We require the biaxial strain in the (111) plane that brings the in-plane stress of AlP (zinc blende) to -1.727 GPa (tolerance 0.300 GPa). Runs were made with GPAW at the PBEsol level. The settings that can be calculated are -1.6, -0.8, +0.8 and +1.6 %. Values in between cannot be run.

The first run, at +0.8 %, gives 1.457 GPa. The value so far is too high. Since more stretching needs more tensile stress, the next setting is -0.8 %, on the side this indicates. It gives -1.519 GPa. The value falls within tolerance, which concludes the search after two runs.